The question is which of 11 crystals of space group I4/mmm reaches a mean nearest-neighbour distance of 2.67 Å, within 0.04 Å. I compute the candidates one by one with LDA in SIESTA. The mean atomic mass of each candidate is already known and is listed below.

```
candidate,mean atomic mass (u)
AlSn2,88
ZrH2,31
InSe,97
AlIn3,93
CaCo2Ge2,61
CaSe2,66
Zr3Hf2N5,70
Sr2CrO4,42
Ba4As2O,102
BaO2,56
NiCu2,62
```

My choice was guided by earlier results for crystals of space group I4/mmm. In these, a higher mean atomic mass mostly comes with a larger mean nearest-neighbour distance.

My first calculation is for AlSn2 and gives 3.01 Å.

That is too high, so I take a crystal with a lower mean atomic mass next: CaSe2, with 66 u. It gives 2.67 Å.

It matches the target of 2.67 Å, so the search ends with this crystal.